### Tuning the mean nearest-neighbour distance of VInSnC (P3m1) by pressure

Which pressure gives VInSnC (P3m1) a mean nearest-neighbour distance of 2.143 Å, within 0.001 Å? Runs with PBEsol in SIESTA settle it. Runs can be done only at 0, 0.5, 1, 1.5 and 2 GPa.

We start at 0.5 GPa and obtain 2.145 Å. The current result is too high. Because pressure usually brings the atoms closer together, the step goes to 1 GPa. It gives 2.143 Å. That meets the target 2.143 Å within the tolerance. Search complete after two runs.